Calculations with PBEsol in Quantum ESPRESSO were used to find the biaxial strain in the (10-10) plane that brings the volume per atom of SiO2 (P6_222) to 13.97 Å³ within 0.02 Å³. Calculations are available only at -0.75, 0, +0.75 and +1.5 %.

At 0 %, the first calculation yields 13.83 Å³.

It is known that stretching a crystal usually gives it more volume. As the value so far is too low, the next run used +1.5 % and yielded 14.03 Å³.

A linear estimate based on the last two runs gives about +1.05 %. Of the available settings, +0.75 % is closest. It yields 13.93 Å³.

Between the adjacent settings +0.75 % and +1.5 % the result passes the target of 13.97 Å³, but at neither setting is it within the tolerance. The best available setting is +0.75 % (13.93 Å³). Interpolating linearly gives approximately +1.05 %.